### Lattice parameter c of TiWO5 (I4mm) as a function of pressure

The pressure is sought at which the lattice parameter c of TiWO5 (I4mm) comes to 8.7998 Å, to within 0.0300 Å. Runs use PBE with the unnamed plane-wave code. The answer is limited to the computed settings, which are 0, 3, 6, 9 and 12 GPa.

Starting at 0 GPa, the run gives 9.2815 Å. The value so far is too high. Since pressure usually shortens the lattice parameters, the next run uses 3 GPa, which gives 9.1268 Å.

A straight line through the last two runs reaches the target at about 9.3 GPa. The nearest available setting, 9 GPa, gives 8.7934 Å. This value is close enough to 8.7998 Å, so no further runs are needed. Total: three runs.